We sought, among 10 crystals that contain aluminium, a crystal with a minimum direct gap of 0.631 eV to within 0.100 eV. Candidates were calculated one after another with r2SCAN using the unnamed plane-wave code. Values of the volume per atom from earlier calculations are collected for all candidates in the following table.

```
candidate           volume per atom (Å³)
LaAlO3 (P3m1)                       13.5
AlIn4N5 (R3m)                       14.5
BaTiAl2O6 (R32)                     10.8
La2ScAlO6 (P4/mmm)                  12.1
Sc4AlN5 (Immm)                      10.8
Al2Se2S (Imm2)                      24.4
GaAlSb2 (R3m)                       29.2
Al2In4As5P (P3m1)                   26.1
Al4CN2O (I-42m)                     10.8
AlIn3As4 (P-43m)                    26.9
```

The choice of candidates was guided by earlier results for crystals that contain aluminium, in which a larger volume per atom mostly goes with a smaller minimum direct gap.

The search started with Al4CN2O, whose minimum direct gap comes out as 3.036 eV.

The value lies above the target. The next candidate, Al2In4As5P, has a larger volume per atom of 26.1 Å³ and gives 0.821 eV.

Linear estimation from the two most recent results points to a volume per atom of about 27.4 Å³. Among the remaining crystals, AlIn3As4, with 26.9 Å³, is closest and gave 0.695 eV.

With the tolerance met, this crystal is identified as the one sought.